For Zr2TaNbSi4 (P2/m), we look for the biaxial strain in the (100) plane that gives a volume per atom of 17.525 Å³ within 0.020 Å³. Each run is a calculation with PBEsol in VASP. The setup permits calculations at -2, -1, 0, +1 and +2 %, and no other values can be chosen.

We begin at -1 % and obtain 17.642 Å³. The value obtained so far is too high. Since stretching a crystal usually gives it more volume, the next run uses -2 %, which gives 17.521 Å³. With this value the target of 17.525 Å³ is met within the tolerance, and the search is finished.